Which uniaxial strain along x gives the band gap we want for ZrS2 (CdI2 type)

For ZrS2 (CdI2 type) we search for the uniaxial strain along x that gives a band gap of 0.22 eV within 0.01 eV. Each run is a PBEsol calculation in the unnamed code. The setup allows runs at -3, -2.5, -2, -1.5, -1, -0.5, 0, +0.5, +1, +1.5 and +3 % and at nothing in between.

We start at 0 % and get 0.29 eV.

Too high, but one point says nothing about the direction. A second run at -1 % gives 0.22 eV.

That is close enough to 0.22 eV to count, so the search ends after two runs.